My aim was to find the biaxial strain in the (001) plane for which the density of BaSrTi2O6 (Amm2) comes to 5.57 g/cm³ with an accuracy of 0.01 g/cm³. I did this with PBEsol in VASP 6.6.1. The settings available to me were 0, +1, +2 and +3 %, and no others.

I started at +2 % and got 5.49 g/cm³.

The value so far was too low. Since stretching a crystal usually lowers its density, I moved to +1 %, which gave 5.57 g/cm³.

The result is within the tolerance, which ended the search after two runs.